The target is a volume per atom of 12.34 Å³ for BaSrTi2O6 (Cm), within 0.03 Å³. We calculate with PBEsol in VASP to locate the biaxial strain in the (010) plane that gives it. Runs are available at -1.6, -0.8, 0, +0.8 and +1.6 % and at no other setting.

The search begins at -0.8 %, which gives 12.18 Å³. With the value too low, the study turns to the side that the physics favours, because stretching a crystal usually gives it more volume. It runs 0 % and obtains 12.32 Å³. This falls inside the tolerance, and no further run is needed.